Among 9 films with (100) faces, the one with an ionisation energy of 5.1 eV, within 0.1 eV, is sought. The ionisation energy is calculated for one candidate at a time with HSE06@PBE in GPAW. Prior to these calculations, all structures had been relaxed with r2SCAN. For each candidate, the band gap has been obtained in earlier calculations. These values are collected in the table below.

| candidate | crystal structure | film | band gap (eV) |
|---|---|---|---|
| HfSnO4(100) | Cmmm | 16.9 Å | 3.096 |
| BaSrF4(100) | P4/nmm | 6.3 Å | 7.141 |
| CaSO4(100) | Cmcm | 10.5 Å | 7.469 |
| Zn2CdSeS2(100) | I-4m2 | 5.9 Å | 2.812 |
| NaBF4(100) | Cmcm | 10.2 Å | 10.150 |
| Li2GeO3(100) | Cmc2_1 | 14.5 Å | 5.648 |
| CdPb2S3(100) | Immm | 8.0 Å | 2.023 |
| GeSnO4(100) | P-42_1m | 9.2 Å | 3.340 |
| LiC(100) | Immm | 5.4 Å | 4.554 |

Among films with (100) faces, earlier results indicate that the ionisation energy is mostly higher where the band gap is larger. This trend was used in selecting candidates. Starting with GeSnO4(100), a value of 9.3 eV is obtained. As the value exceeds the target, a candidate with a smaller band gap is chosen, namely CdPb2S3(100) (2.023 eV), which yields 5.1 eV. This crystal is thus the one sought, and no further candidates were calculated. In total, two runs were made.